For Zn2SeS (P3m1), we look for the biaxial strain in the (0001) plane that brings the mean nearest-neighbour distance to 2.349 Å, allowing a deviation of 0.001 Å, and we do so by running PBE+D3(BJ) calculations in GPAW. We should keep in mind that runs are possible only at -1.5, -1, -0.5 and 0 %.

Our first run is made at 0 % and returns 2.358 Å. We know that stretching a crystal usually moves its atoms apart. With the current value too high, this points us toward -0.5 %, and the run there gives 2.354 Å. The straight line through the two most recent runs crosses the target at about -1.12 %. Taking the closest available setting, -1 %, we find 2.349 Å. The target is met at -1 % with 2.349 Å, and the search has taken three runs.